The question was at which biaxial strain in the (001) plane the minimum direct gap of Ba2HfTiO6 (P4mm) reached 2.597 eV, within 0.010 eV. It was answered with PBEsol calculations in VASP. Runs were available for -3, -1.5, 0, +1.5 and +3 %, and only for these.

Starting at −1.5 %, the calculation returned 2.538 eV. A second run was made at +1.5 %, because the value was too low and one run did not show the direction. This run gave 2.416 eV. A straight line through the last two runs reached the target at about −3.0 %. The nearest available setting was −3 %, which gave 2.602 eV. Since this met the target within the tolerance, the search was complete after three runs.